### Finding the right biaxial strain in the (0001) plane for the band gap of La3YO6 (R-3)

In this part we want to find the biaxial strain in the (0001) plane at which the band gap of La3YO6 (R-3) reaches 3.621 eV, within 0.005 eV. To answer this we ran calculations with LDA (VWN) in FLEUR MaX-R8.1. For the crystal structures we relied on a previous relaxation done with PBE. The calculations could be done at -3, -2, -1 and 0 % only.

The first run, at 0 %, gives 3.649 eV.

The value from the first run, at the extreme setting, was too high. With only one direction left to go, we moved on to −2 %. This run gave 3.594 eV.

A straight line through the last two runs reaches the target at about −1.0 %. The nearest setting we can use is −1 %, and it gives 3.621 eV.

That is within the tolerance, so the search stops here.